Calculations with PBEsol, performed in VASP 6.6.1, are used to determine the strain along [001] under uniaxial stress at which the mean nearest-neighbour distance of NiAs2 (C2/c) equals 2.2886 Å to within 0.0006 Å. Within this study, a crystal can be evaluated at 0, +1, +2 and +3 % only.

The first run, at 0 %, gives 2.2843 Å. The result up to this point is too low. Given that stretching a crystal usually moves its atoms apart, the setting +2 % is examined next. It gives 2.2927 Å.

According to a linear estimate based on the last two runs, the target should be met at about +1.0 %. At +1 %, the nearest setting that can be used, the result is 2.2887 Å. This agrees with the target of 2.2886 Å within the tolerance, and the search ends after three runs.